## How the biaxial strain in the (111) plane sets the minimum direct gap of BaTiO3 (cubic perovskite)

The task: find the biaxial strain in the (111) plane at which BaTiO3 (cubic perovskite) has a minimum direct gap of 1.73 eV, give or take 0.01 eV. Calculations with PBE, run in VASP, will answer it. In this tutorial, the only settings we can run are -3, -2, -1 and 0 %.

The first calculation, at -1 %, gives 1.83 eV.

Too high so far. One run is not enough to tell the direction, so the next calculation is at -3 %, giving 1.73 eV. Since this lies within the tolerance, no further runs are needed.